Aim: find the share of Ge replaced by Li at which Ge (P6_3/mmc) has a lattice parameter a of 4.0394 Å, within 0.0001 Å. Method: MACE-MPA-0, run in MACE. No setting other than 0, 1.39, 3.12 and 12.5 % can be run.

The search begins at 0 %, which gives 4.0396 Å. Since the first run sat at the edge of the available settings and its value was too high, the remaining settings all lie on one side. Of these, 3.12 % is tried next and gives 4.0355 Å.

With the target between the results at 0 % and 3.12 %, the run at 1.39 % comes next and gives 4.0390 Å. Closest result: 0 %, at 4.0396 Å. It is still outside the tolerance. The target of 4.0394 Å falls between the results for the neighbouring settings 0 % and 1.39 %, and a straight line between them reaches it at about 0.5 %. No setting fits.